Which of 12 crystals of space group Cm has a transverse speed of sound of 2.74 km/s, within 0.09 km/s? The transverse speed of sound is calculated for one candidate at a time with r2SCAN in the unnamed plane-wave code.

For all candidates, the mean atomic mass is known in advance. It is listed here.

```
candidate       mean atomic mass (u)
Al4SbAsP2                      45.82
B4SbAsP2                       37.73
ZnCd2HgTe4                    125.15
In4SbAsP2                      89.74
Ga4SbAsP2                      67.19
Al2GaCd3Bi3Te3                122.55
SiGe2Sn                        73.01
Zn2HgSeS2                      79.07
AlGaInN3                       42.26
Al3In3SbAs4P                   73.15
Mg2HgSeS2                      65.38
Sc2AlIn3N6                     45.45
```

Within crystals of space group Cm, the transverse speed of sound is mostly lower where the mean atomic mass is higher. Earlier results show this trend. It guides which candidate comes next. SiGe2Sn is calculated first. It gives 3.14 km/s. This is too high. A crystal with a higher mean atomic mass is next: Zn2HgSeS2, with 79.07 u. It gives 2.11 km/s. A straight line through the last two results puts the target at a mean atomic mass of about 75.36 u. Of the candidates left, Al3In3SbAs4P comes nearest, with 73.15 u. It gives 2.73 km/s. This crystal is the one sought. The search ends.